Among 10 crystals of three elements, you look for a minimum direct gap of 3.17 eV, with a tolerance of 0.10 eV. The calculations run one by one in VASP 6.6.1 with r2SCAN. All calculations use geometries relaxed beforehand with LDA.

For each candidate you already know the mean atomic mass, as listed here.

```
candidate        mean atomic mass (u)
Tl4BrCl3 (Pmmm)                   125
MgZnO2 (R-3m)                      30
MgZnSe2 (R3m)                      62
MgGeO3 (R-3)                       29
TiSi4C5 (R3m)                      22
GaAlSb2 (Cm)                       85
ScInN2 (Pna2_1)                    47
ZrHfO4 (I4_1/a)                    56
AlGaO3 (C2/m)                      29
AlB5N6 (Cm)                        14
```

For crystals of three elements, previous calculations show that mean atomic mass and minimum direct gap mostly move in opposite directions. A higher mean atomic mass thus points to a smaller minimum direct gap, and we choose accordingly.

For ZrHfO4, the first candidate, you obtain 4.83 eV. Since the value exceeds the target, GaAlSb2 comes next, with a higher mean atomic mass of 85 u. It gives 0.69 eV. Joining the last two results by a straight line, you expect the target at a mean atomic mass of about 68 u. You pick MgZnSe2, at 62 u, and get 2.41 eV. None of the untried candidates has a mean atomic mass between 56 u and 62 u, the range that the results and the search rule point to. The search therefore ends without a match after three runs. The closest value comes from MgZnSe2: 2.41 eV.